We require a crystal, from 10 crystals that contain tellurium, whose band gap is 0.28 eV (tolerance 0.05 eV). Each candidate is calculated in turn with Quantum ESPRESSO at the RPBE level. The crystal structures were relaxed beforehand with PBE. For guidance, the mean atomic mass of each candidate, already known, is tabulated below.

| candidate | structure | mean atomic mass (u) |
|---|---|---|
| Hf2TeSO10 | Pmc2_1 | 48.33 |
| ScBiTeO2 | I4mm | 82.71 |
| Zn4TeSe2S | Aem2 | 72.39 |
| ZnCd2Te3 | Cm | 112.17 |
| MnCdTe2 | R-3m | 105.64 |
| Cu2MoSnTe6 | R3 | 110.74 |
| Sc2GeTe4 | I-4m2 | 96.13 |
| Pt3SnPbTeS | R3m | 152.97 |
| SnPbTe2 | R-3m | 145.28 |
| Pt3Pb2TeS | R3m | 165.61 |

The selection draws on earlier results for crystals that contain tellurium, in which a higher mean atomic mass has mostly been accompanied by a smaller band gap.

MnCdTe2 was calculated first and gives 0.00 eV.

This is below the target, so a crystal with a lower mean atomic mass was chosen next: ScBiTeO2, whose mean atomic mass is 82.71 u. It gives 0.63 eV.

The straight line through the two latest results meets the target at a mean atomic mass of about 95.45 u. Among the remaining crystals Sc2GeTe4, with 96.13 u, is closest, and its result is 0.26 eV.

That matches the target of 0.28 eV, so this is the crystal being looked for.